This section seeks, among 12 crystals that contain gallium, a crystal whose Debye temperature equals 523.1 K to within 10.0 K, with each candidate calculated in turn using PBEsol as implemented in VASP. Each candidate's mean atomic mass is available beforehand and is given in the following table.

```
candidate    structure  mean atomic mass (u)
Al2GaAsN2        I-4m2                    38
Al4GaSb2As3      I-4m2                    65
Al2Ga2SbAs3      P-4m2                    67
Ga5AsP4            I-4                    55
AlGaCu2O4         Pnnm                    36
Ga3AlAs4         P-4m2                    67
Ga2AsP            P3m1                    61
Ga3AlAs4           R3m                    67
Al2Ga2SbAs3       Pmm2                    67
Al3GaSb2AsP         Pm                    63
ZnGaInSe4          I-4                    81
Al3GaBiSb3        Pmm2                    91
```

Among crystals that contain gallium, a higher mean atomic mass has mostly gone together with a lower Debye temperature in earlier results, which provides a guide for the search.

The search opens with Al2Ga2SbAs3 (Pmm2), for which the Debye temperature comes to 326.2 K. This falls short of the target, and the search therefore turns to a crystal with a lower mean atomic mass, namely Al2GaAsN2 (38 u). Its result is 489.7 K. Since this is too low, a crystal with a lower mean atomic mass is taken next: AlGaCu2O4, with a mean atomic mass of 36 u, which gives 537.3 K. After three runs, the search ends without a match. Taken together with the rule that guided the selection, the results so far place the wanted crystal at a mean atomic mass between 36 u and 38 u, yet none of the candidates still untried falls within that interval. The closest result obtained was that of AlGaCu2O4, at 537.3 K.